# Finding the pressure at which Al2SbAs (P4/mmm) reaches a given density

The density of Al2SbAs (P4/mmm) depends on the pressure. We seek the setting that gives 5.055 g/cm³, within 0.010 g/cm³, using calculations with PBEsol in VASP 6.6.1. Only the settings 0, 1, 2 and 4 GPa may be used for runs. Intermediate values are not accessible.

We begin at 4 GPa, which yields 5.241 g/cm³.
As the value found so far is too high and pressure raises the density, the search continues with 1 GPa. The result at this setting is 5.062 g/cm³.
This lies within the tolerance of the target, and the search ends here after two runs.